Biaxial strain in the (001) plane as a handle on the density of MnCo7 (P4/mmm)

Task: find the biaxial strain in the (001) plane at which the density of MnCo7 (P4/mmm) reaches 8.99 g/cm³, within 0.01 g/cm³. Each trial is a PBEsol calculation in VASP 6.6.1. Keep in mind that calculations are possible at 0, +1, +2 and +3 % only.

At 0 %, the first run gives 9.03 g/cm³.
So far the result is too high, and it is known that stretching a crystal usually lowers its density. The search therefore continues with +2 % and obtains 8.94 g/cm³.
Next, a linear estimate from the last two runs gives about +0.9 %, so the run is made at +1 %. It gives 8.99 g/cm³.
This result lies within the tolerance, and the search ends here.

The table below lists every run described above, in the order in which they were made.

```
strain (%)  density (g/cm³)
0                      9.03
2                      8.94
1                      8.99
```